Target mean nearest-neighbour distance for ZrHf3Se8 (single layer): search over biaxial strain in its plane

For ZrHf3Se8 (single layer), the biaxial strain in its plane giving a mean nearest-neighbour distance of 2.705 Å within 0.001 Å is located by calculations with PBE in VASP 6.6.1. Runs can be performed at 0, +0.75, +1.5 and +2.25 %, and at no other setting.

The search starts at 0 %, with a result of 2.686 Å.

It is known that stretching a crystal usually moves its atoms apart. As the value was too low, the search moved to +0.75 %, and the result was 2.692 Å.

A linear estimate based on the last two runs points to about +2.37 %, and the nearest available setting, +2.25 %, yields 2.704 Å.

The result agrees with the target of 2.705 Å within the tolerance, so no further runs were made.